The question here is at which pressure the volume per atom of PdO2 (rutile) reaches 10.86 Å³, within 0.02 Å³. Calculations with PBE in VASP 6.6.1 are used to answer it. The available settings are limited to 0, 2, 4 and 8 GPa, and no runs are possible between or beyond them.

The first run, at 8 GPa, gives 10.66 Å³. The value so far is too low. Since pressure lowers the volume per atom, the next run moves to 2 GPa, which gives 10.98 Å³. Drawing a straight line through the last two results gives about 4.3 GPa for the target. The closest setting that can be run is 4 GPa. It gives 10.87 Å³. The value falls within the tolerance of the target, which completes the search in three runs.